Finding a crystal with a chosen transverse speed of sound among crystals of space group Cm

We have 11 crystals of space group Cm, and we want to find one with a transverse speed of sound of 2.594 km/s, within 0.060 km/s. The transverse speed of sound is calculated with SevenNet-l3i5 in SevenNet, one candidate at a time.

The following table gives the mean atomic mass of each candidate. These values are known before the search begins.

| candidate | mean atomic mass (u) |
|---|---|
| AlIn4SbAs4 | 90.77 |
| AlGa5N6 | 38.30 |
| InPN2O | 37.96 |
| Al3SbAs2 | 58.76 |
| Ca2Ir2SO5 | 57.67 |
| TiW3Si5 | 82.20 |
| Mg2SiGeO6 | 24.53 |
| YGa2InO6 | 43.92 |
| La4B2NO4 | 59.57 |
| YScGa4N6 | 41.40 |
| AlIn5P6 | 65.58 |

When we choose among the candidates, a pattern from earlier results helps. In crystals of space group Cm, those with a higher mean atomic mass mostly have a lower transverse speed of sound. Our first choice is Al3SbAs2, and the calculation gives 2.656 km/s. The result is above the target. Moving to a higher mean atomic mass leads to La4B2NO4, whose mean atomic mass is 59.57 u. The calculation gives 2.603 km/s. This falls within the tolerance, so the search is complete after two runs, and this crystal is our answer.